A crystal with the wanted mean nearest-neighbour distance among crystals that contain vanadium

The task here is to pick out, from 14 crystals that contain vanadium, one with a mean nearest-neighbour distance of 2.12 Å to within 0.04 Å. The mean nearest-neighbour distance is calculated one crystal after another, using PW91 in SIESTA 5.4.2.

Each candidate's mean atomic mass is already available. The list:

\begin{tabular}{lr}
\hline
candidate & mean atomic mass (u) \\
\hline
V3WO8 (Pmmm) & 38.72 \\
VInO4 (I4\_1/a) & 38.29 \\
TaV2 (cubic Laves) & 94.28 \\
V2O5 (I4/mmm) & 25.98 \\
VSiC2 (P3m1) & 25.76 \\
VN (rock salt) & 32.47 \\
HfV2WN2 (P4mm) & 82.04 \\
LuVO4 (I4\_1/a) & 48.32 \\
V3InO6 (R3) & 36.36 \\
Hf2V (P-6m2) & 135.97 \\
YVO4 (I4\_1/a) & 33.97 \\
V3Si (Pm-3n) & 45.23 \\
V2Cd2O7 (C2/m) & 39.88 \\
V2W2CN3 (Pmm2) & 65.45 \\
\hline
\end{tabular}

For crystals that contain vanadium, previous results show the mean nearest-neighbour distance is mostly larger where the mean atomic mass is higher. We use this to pick the next candidate. VInO4 goes first and comes out at 1.83 Å. The result is below the target, so the next candidate should have a higher mean atomic mass. V2W2CN3 has 65.45 u and comes out at 2.13 Å. This crystal fits the target of 2.12 Å. The search ends here.